## Screening films that contain gallium for a given ionisation energy

Which of these 14 films that contain gallium has an ionisation energy of 4.384 eV, within 0.070 eV? We calculate the ionisation energy with PBEsol in GPAW, one candidate at a time.

Earlier calculations provide the mean nearest-neighbour distance for all candidates, listed here.

<table>
<tr><th>candidate</th><th>crystal structure</th><th>film</th><th>mean nearest-neighbour distance (Å)</th></tr>
<tr><td>CsGaSe3(010)</td><td>P2_1/c</td><td>6.4 Å</td><td>2.6238</td></tr>
<tr><td>GaAlAs2(11-20)</td><td>P3m1</td><td>8.0 Å</td><td>2.4336</td></tr>
<tr><td>GaInSe2(100)</td><td>Pmn2_1</td><td>4.0 Å</td><td>2.5391</td></tr>
<tr><td>AlGa2As3(11-20)</td><td>P3m1</td><td>4.0 Å</td><td>2.4070</td></tr>
<tr><td>GaCuS2(110)</td><td>I-42d</td><td>5.6 Å</td><td>2.2391</td></tr>
<tr><td>LiGaS2(10-10)</td><td>P-3m1</td><td>18.3 Å</td><td>2.4694</td></tr>
<tr><td>Ga5SbAs4(100)</td><td>Imm2</td><td>4.1 Å</td><td>2.4350</td></tr>
<tr><td>Ga3AlAs4(11-20)</td><td>P3m1</td><td>10.0 Å</td><td>2.4419</td></tr>
<tr><td>GaInSeS(100)</td><td>Pmn2_1</td><td>7.7 Å</td><td>2.4101</td></tr>
<tr><td>AlGaSbAs(11-20)</td><td>P3m1</td><td>6.3 Å</td><td>2.5008</td></tr>
<tr><td>CaLiGaAs2(11-20)</td><td>P3m1</td><td>8.3 Å</td><td>2.5377</td></tr>
<tr><td>CaGaAgSb2(11-20)</td><td>P3m1</td><td>9.1 Å</td><td>2.7582</td></tr>
<tr><td>Ga6SbAs5(10-10)</td><td>P31m</td><td>6.1 Å</td><td>2.4583</td></tr>
<tr><td>GaInS3(010)</td><td>Cc</td><td>13.3 Å</td><td>2.2965</td></tr>
</table>

We can use what is known about films that contain gallium. In earlier results, those with a larger mean nearest-neighbour distance mostly had a lower ionisation energy, and we choose the next candidate accordingly. We begin with AlGaSbAs(11-20), which gives 5.083 eV. The result is above the target, so the next candidate should have a larger mean nearest-neighbour distance. We take GaInSe2(100), whose mean nearest-neighbour distance is 2.5391 Å, and get 5.465 eV. Here the rule of thumb fails: GaInSe2(100) takes us further from the target. The mean nearest-neighbour distance alone does not decide the result, but we continue. To bring the result down, we pick a crystal with a larger mean nearest-neighbour distance, namely CaGaAgSb2(11-20) at 2.7582 Å. The calculation gives 3.982 eV. Since we are below the target, we move to a smaller mean nearest-neighbour distance. The candidate is CsGaSe3(010) (2.6238 Å), and it gives 4.350 eV. With 4.350 eV, CsGaSe3(010) is within range of 4.384 eV. The search took four runs.